Finding the biaxial strain in the (001) plane that gives Ti2NbVSi4 (Pmmm) the wanted in-plane stress

Here the target is an in-plane stress of -2.1 GPa for Ti2NbVSi4 (Pmmm), within 0.5 GPa, and the quantity we vary is the biaxial strain in the (001) plane. Calculations are done with PBE in VASP. Keep in mind that calculations are available only at -3, -1.5, +1.5 and +3 %, so the answer has to be one of these settings.

Starting at +3 %, we find 4.6 GPa.

So far the result is too high. Recall that more stretching needs more tensile stress. Following that, we try +1.5 % next and obtain 2.4 GPa.

A linear estimate from the last two points puts the target near -1.6 %. We take the closest setting, -1.5 %, and obtain -2.2 GPa.

That is within the tolerance, which ends the search after three runs.